The task is to find the pressure that brings the change in volume per atom of ZnGa4CdO8 (F-43m) to -4.22 % within 0.20 %. To this end, calculations were performed with CHGNet 0.3.0 in the chgnet package. Runs are possible at 2.5, 5, 7.5 and 10 GPa and at no other settings.

The initial run was made at 5 GPa and produced -3.01 %. The value exceeds the target, but from one run it cannot be told which way to go. A second calculation at 10 GPa was carried out for this reason and yielded -5.19 %. On a straight-line estimate through the last two results, the target lies at about 7.8 GPa. The next run was therefore made at 7.5 GPa, the nearest possible setting, and gave -4.22 %. The search is therefore complete, having required three runs in total.